## Finding a crystal with a given formation energy among crystals of space group Pmm2 that contain sulfur

The search runs over 13 crystals of space group Pmm2 that contain sulfur. The target formation energy is -0.284 eV/atom, within 0.040 eV/atom. One candidate at a time gets a MACE-MPA-0 calculation in MACE 0.3.16.

We start from what earlier calculations give us. That is the mean nearest-neighbour distance of every candidate, listed below.

```
candidate    mean nearest-neighbour distance (Å)
Sc2ZrAs2SeS                               2.6482
KAlTeS                                    2.5881
Cd4Te2SeS                                 2.6964
MgZn3S4                                   2.3709
Hf2SN                                     2.4092
Zn3CdTe2SeS                               2.5267
HgPbSeS                                   2.7382
ZrMoS2                                    2.5306
NaAlTeS                                   2.5137
Zn4TeSeS2                                 2.4453
NaInSO                                    2.2714
Hg4Te2SeS                                 2.7135
Zn4Te2SeS                                 2.4936
```

We can lean on earlier results for crystals of space group Pmm2 that contain sulfur. In those, the formation energy is mostly higher where the mean nearest-neighbour distance is larger. So we pick candidates with that in mind. Take Zn3CdTe2SeS first. It gives -0.572 eV/atom. That is too low. So we want a crystal whose mean nearest-neighbour distance is larger. We take Sc2ZrAs2SeS, with a mean nearest-neighbour distance of 2.6482 Å. It gives -1.267 eV/atom. The rule of thumb fails for Sc2ZrAs2SeS. Its result is further from the target. The mean nearest-neighbour distance is only part of the picture. We fell short. So we pick HgPbSeS, which has a larger mean nearest-neighbour distance of 2.7382 Å. The result is -0.273 eV/atom. That result falls inside the tolerance. The search ends here with this crystal, after three runs.